Among 13 crystals of space group Cmmm, we search for one with a band gap of 2.39 eV within 0.10 eV, calculating each candidate separately with revPBE in GPAW 26.7.0.

Before starting, we collect the volume per atom of each candidate from earlier calculations in a table.

```
candidate  volume per atom (Å³)
HfSiO4                    10.64
SiSn3O8                   11.48
VW                        15.03
TiSiO4                     9.57
TiSnO4                    11.79
SiGeO4                     9.07
ZrSiO4                    10.69
Sc2AlInN4                 11.29
NbSi                      16.04
GeSnO4                    11.28
GeSn3O8                   11.98
Al3InN4                    9.80
Hf3SiO8                   11.79
```

Earlier results for crystals of space group Cmmm show that those with a larger volume per atom mostly have a smaller band gap. This guides the choice of the next candidate.

We begin with HfSiO4 and obtain 1.81 eV.

As the value falls short of the target, the next candidate should have a smaller volume per atom. This is TiSiO4, at 9.57 Å³, which gives 1.14 eV.

For TiSiO4, the outcome runs against the tendency, so volume per atom does not account for everything. The search goes on. To bring the value up, the next candidate has a smaller volume per atom: SiGeO4 (9.07 Å³). It returns 2.46 eV.

That result matches the target of 2.39 eV, and the search stops after three runs.